### Matching a target effective electron mass within crystals that contain tin

This brief looks among 13 crystals that contain tin for one with an effective electron mass of 1.392 mₑ, with a tolerance of 0.030 mₑ. Runs use rev-vdW-DF2 in VASP, one candidate at a time. Known minimum direct gaps from earlier calculations, one per candidate:

| candidate | structure | minimum direct gap (eV) |
|---|---|---|
| Ca3SnBr8 | P3m1 | 2.48 |
| SnF4 | I4/mmm | 3.26 |
| Sn4SeS7 | P3m1 | 0.98 |
| MgGe2Sn3O6 | P4mm | 1.98 |
| Ge3SnBr8 | P-6m2 | 2.21 |
| TaSn2SbO6 | Amm2 | 1.31 |
| ZnSn5O6 | P4mm | 1.31 |
| Ge6Sn2Se5S3 | Pm | 0.82 |
| Sn3Se2S4 | P3m1 | 1.01 |
| SnPbI2Br2 | Pm | 1.78 |
| ZrSnF6 | P2/c | 4.09 |
| Ge3SnAsS2Cl | Pm | 0.64 |
| Zn2Ge3Sn3O8 | P4mm | 1.19 |

Among crystals that contain tin, a larger minimum direct gap has mostly gone with a larger effective electron mass in earlier results. This guides which candidate I try next.

First, Sn4SeS7: 0.347 mₑ.

That is too low, so I turn to a crystal with a larger minimum direct gap: ZrSnF6, at 4.09 eV. It gives 1.387 mₑ.

The result is close enough to 1.392 mₑ. I take this crystal as the answer.